# A search over the share of Sc replaced by Al for a target density in Sc2O3 (R-3c)

Here I looked for the share of Sc replaced by Al that gives Sc2O3 (R-3c) a density of 3.90 g/cm³, allowing a deviation of 0.01 g/cm³. All runs used rigid-ion Morse in LAMMPS 22 Jul 2025. Keep in mind that we can only run the calculations at 0, 25, 50, 75 and 100 %, so the answer has to be one of those settings.

At 50 %, the starting point, the result is 3.97 g/cm³.

That is too high, and one run alone does not tell which way to go, so the second run is at 25 %. It gives 3.93 g/cm³.

If the value changed linearly, the target would be reached near 6 %. So the next run is at 0 %, the nearest setting available, giving 3.90 g/cm³.

That is close enough to 3.90 g/cm³, so no further runs were needed.